A density of 6.921 g/cm³, within 0.200 g/cm³, is wanted from one of 14 crystals that contain niobium. Calculations with PET-MAD-S 1.6 in UPET test the candidates one after another. The mean atomic mass is already known for each candidate.

```
candidate	mean atomic mass (u)
TaNbMo4 (Cmmm)	109.6
Nb2Pd3Se8 (Pbam)	87.4
Zr2Hf2NbC3N2 (Imm2)	69.6
TaNb2CN2 (P-6m2)	67.8
TaNb3N4 (R-3m)	64.5
TiNbAl5W (P4/mmm)	57.4
TiTaNb2 (Heusler)	103.7
HfNb2VN4 (P-6m2)	58.9
NbSiC2 (Pm)	36.3
ZrHf3NbC3N2 (Imm2)	78.4
Nb2SiN (P4/mmm)	57.0
Nb3Ge (Pm-3n)	87.8
TaNb2C3 (P-6m2)	67.1
ZrTi3Nb2N6 (P4/mmm)	42.1
```

A guide for crystals that contain niobium: when the mean atomic mass is higher, the density is mostly higher. Earlier results show this.

1. Starting with Nb3Ge, we obtain 8.474 g/cm³.
2. This lies above the target. We move to a lower mean atomic mass and pick Zr2Hf2NbC3N2 (69.6 u). It gives 9.531 g/cm³.
3. The rule of thumb failed for Zr2Hf2NbC3N2. Its result is further from the target, so mean atomic mass is not the whole story. The search continues. We need to come down, so we choose ZrTi3Nb2N6, whose mean atomic mass is lower, at 42.1 u. This gives 6.674 g/cm³.
4. This lies below the target. We move to a higher mean atomic mass and pick Nb2SiN (57.0 u). It gives 6.821 g/cm³.

This crystal fits. No further candidate is needed.